Crystals of space group P-6m2: locating a crystal with a prescribed net spin moment per atom

To identify a crystal with a net spin moment per atom of 1.88 μB (tolerance 0.05 μB) among 8 crystals of space group P-6m2, revTPSS calculations were run in VASP for one candidate at a time. Structural relaxation had been carried out beforehand with PBE, and those structures were used without change.

The table below gives the density of states near the Fermi level for each candidate, as obtained in previous calculations.

| candidate | DOS within 0.2 eV of the Fermi level (states/eV per atom) |
|---|---|
| Sc3Mn3Sn2 | 0.8 |
| Cr3Fe3Sn2 | 0.6 |
| Fe2CoNi | 1.1 |
| MnZn3 | 0.7 |
| CoNiPd | 1.1 |
| Fe2CoPd | 1.3 |
| Zr3Mn3Sn2 | 0.9 |
| Ta3Mn3Sn2 | 0.9 |

Earlier results for crystals of space group P-6m2 had shown a tendency for those with a higher density of states near the Fermi level to have a larger net spin moment per atom as well, and the search made use of this.

A first calculation for Cr3Fe3Sn2 yielded a net spin moment per atom of 0.92 μB.

The value was below the target. A crystal with a higher density of states near the Fermi level, Fe2CoNi at 1.1 states/eV per atom, was calculated next and yielded 1.87 μB.

This matched the target of 1.88 μB within the tolerance, so this crystal was the one being looked for.